## Search among crystals that contain tin for a target maximum zone-centre phonon frequency without LO shift

We require a crystal, from 12 crystals that contain tin, whose maximum zone-centre phonon frequency without LO shift is 330.28 cm⁻¹ (tolerance 20.00 cm⁻¹). Each candidate is calculated in turn with CP2K at the PBE+D3 level.

Previous calculations provide the mean nearest-neighbour distance for each candidate, as follows.

<table>
<tr><th>candidate</th><th>structure</th><th>mean nearest-neighbour distance (Å)</th></tr>
<tr><td>SnBi4</td><td>I4/mmm</td><td>3.4076</td></tr>
<tr><td>SnSeS</td><td>P2/m</td><td>2.6657</td></tr>
<tr><td>ZnSnN2</td><td>R3m</td><td>2.0660</td></tr>
<tr><td>SnSiO4</td><td>Cmmm</td><td>1.8515</td></tr>
<tr><td>SiSn3C4</td><td>P-43m</td><td>2.0332</td></tr>
<tr><td>SnPbCl6</td><td>R3</td><td>2.5495</td></tr>
<tr><td>SnSe2</td><td>CdI2 type</td><td>2.7564</td></tr>
<tr><td>CdSnN2</td><td>P-4m2</td><td>2.1527</td></tr>
<tr><td>SnPbO2</td><td>P4mm</td><td>2.2895</td></tr>
<tr><td>SnO2</td><td>rutile</td><td>2.0926</td></tr>
<tr><td>SnPbBr6</td><td>R3</td><td>2.7252</td></tr>
<tr><td>ZnSnSeC</td><td>I2_12_12_1</td><td>2.2278</td></tr>
</table>

In crystals that contain tin, earlier calculations show the maximum zone-centre phonon frequency without LO shift tending to be lower when the mean nearest-neighbour distance is larger. Candidates are chosen with this in mind. The first candidate is SnBi4, with a maximum zone-centre phonon frequency without LO shift of 73.60 cm⁻¹. The value falls short of the target. We therefore moved to SnSe2, whose mean nearest-neighbour distance is smaller at 2.7564 Å, and obtained 238.11 cm⁻¹. The last two results, joined by a straight line, point to a mean nearest-neighbour distance of about 2.3916 Å. SnPbO2, with 2.2895 Å, is the closest remaining candidate and gives 429.01 cm⁻¹. The straight line through the two latest results meets the target at a mean nearest-neighbour distance of about 2.5310 Å. Among the remaining crystals SnPbCl6, with 2.5495 Å, is closest, and its result is 276.68 cm⁻¹. Outcome: no match found. The guiding rule, taken together with the results so far, places the mean nearest-neighbour distance of the required crystal between 2.2895 Å and 2.5495 Å. No untried candidate lies in that interval. Closest result recorded: SnPbCl6, with 276.68 cm⁻¹.